**Crystals that contain cadmium screened for a given volume per atom**

Calculations with WC in SIESTA were run one candidate at a time to find which of 10 crystals that contain cadmium had a volume per atom of 24.812 Å³, within 0.300 Å³.

The following table lists the mean atomic mass, already known for each candidate.

```
candidate     structure  mean atomic mass (u)
MgCdSi2As4          I-4                    62
Mg3CdSe4             Cm                    63
Cd7Te5SeS            Cm                   110
Mg3CdS4              Cm                    39
MgCd5S6              Cm                    65
Cd3Te2S           P-3m1                   104
Mg3CdSeS3           R3m                    45
MgZn2CdTe4         P3m1                    97
ZnCdO2             P3m1                    52
CdTe        zinc blende                   120
```

Previous results for crystals that contain cadmium pointed to a larger volume per atom in those with a higher mean atomic mass, and this served as the guide for the search.

We started with CdTe, which gave 34.403 Å³. Because the last result was too high, MgCd5S6, with a lower mean atomic mass of 65 u, was calculated next and gave 24.604 Å³. With this result close enough to 24.812 Å³, the search among the crystals was complete.